# Selecting from crystals of three elements by mean nearest-neighbour distance

The candidates are 10 crystals of three elements. The goal is a mean nearest-neighbour distance of 2.23 Å, within 0.03 Å. Each candidate is calculated separately with r2SCAN in VASP.

The following table lists the mean atomic mass of the candidates, which is already known.

```json
[
  {"candidate": "Ga2In3P5", "structure": "C2", "mean atomic mass (u)": 63.88},
  {"candidate": "Ga2TeSe", "structure": "Ima2", "mean atomic mass (u)": 86.50},
  {"candidate": "Ta3NbRu4", "structure": "I4/mmm", "mean atomic mass (u)": 130.00},
  {"candidate": "Si3Sn3N8", "structure": "R3", "mean atomic mass (u)": 39.46},
  {"candidate": "Ta2Nb2W", "structure": "Fmm2", "mean atomic mass (u)": 146.31},
  {"candidate": "La3VO6", "structure": "P-62m", "mean atomic mass (u)": 56.37},
  {"candidate": "AlAuSe2", "structure": "P-3m1", "mean atomic mass (u)": 95.47},
  {"candidate": "MnFeBi", "structure": "P-62m", "mean atomic mass (u)": 106.59},
  {"candidate": "NaAsSe2", "structure": "R3m", "mean atomic mass (u)": 63.96},
  {"candidate": "Mg2PdPt", "structure": "Heusler", "mean atomic mass (u)": 87.53}
]
```

Among crystals of three elements, a higher mean atomic mass mostly goes with a larger mean nearest-neighbour distance. The search uses this to choose the next candidate.

The first candidate is Ga2TeSe. Its mean nearest-neighbour distance comes out as 2.68 Å. Since the value is too high, the next crystal needs a lower mean atomic mass. Si3Sn3N8 has a mean atomic mass of 39.46 u. Its calculated value is 1.80 Å. From the two latest results, a linear estimate puts the target at a mean atomic mass of 62.45 u. The next candidate is Ga2In3P5, whose mean atomic mass is 63.88 u. The calculation gives 2.42 Å. A straight line through the last two results puts the target at a mean atomic mass of about 56.40 u. Among the remaining candidates, La3VO6 comes nearest, at 56.37 u. It gives 2.14 Å. The interval for the wanted mean atomic mass is now bounded by 56.37 u and 63.88 u. This interval follows from the results so far and the search rule. No untried candidate lies inside it, so the search ends here. In total, four runs were made. The nearest value came from La3VO6, at 2.14 Å.